The goal is a bulk modulus of 76 GPa, with a tolerance of 7 GPa. We go through 10 crystals of space group P6_3/mmc that contain silicon one at a time and calculate the bulk modulus with PET-OMat-S in UPET. The table below collects the mean nearest-neighbour distance of the candidates from earlier calculations.

| candidate | mean nearest-neighbour distance (Å) |
|---|---|
| LaZn3SiPb | 2.91 |
| LaZnSi | 2.72 |
| LaIr3SiGe | 2.63 |
| NiIrSi | 2.41 |
| Li9Si4 | 2.52 |
| MnAl2Si | 2.46 |
| NiPtSi | 2.42 |
| Ac3Si | 3.45 |
| Ti4SiN3 | 2.17 |
| Hf3Ta2Si | 2.65 |

Earlier results for crystals of space group P6_3/mmc that contain silicon show that those with a larger mean nearest-neighbour distance mostly have a lower bulk modulus. This guides the choice of the next candidate. The first candidate is Hf3Ta2Si, with a bulk modulus of 133 GPa. The result lies above the target. We move to a larger mean nearest-neighbour distance and take LaZn3SiPb (2.91 Å), which yields 58 GPa. Joining the last two results by a straight line gives a mean nearest-neighbour distance of roughly 2.85 Å. We take LaZnSi (2.72 Å), the nearest candidate left, and obtain 74 GPa. With this result, the crystal matches the target, and the search finishes.